Finding the share of Br replaced by Cl at which Zn2CdHgP2Br2 (Pmm2) reaches a target density

At which share of Br replaced by Cl does the density of Zn2CdHgP2Br2 (Pmm2) come to 5.271 g/cm³, within 0.020 g/cm³? This was determined from PET-OMAD-S calculations in UPET. Within this study, runs can be made at 0, 25, 50, 75 and 100 % and at no other setting.

Starting from 50 %, we obtain 5.129 g/cm³.

The value falls short of the target, and with a single run the direction is unknown. At 75 %, a second calculation gives 5.040 g/cm³.

From a straight line through the two most recent points, the target lies at roughly 10 %. At 0 %, the closest setting available, we obtain 5.346 g/cm³.

At 25 %, the setting closest to the linear estimate of 18 %, the result is 5.259 g/cm³.

Since this result is within the tolerance, no further runs were needed. In total, the search took four runs.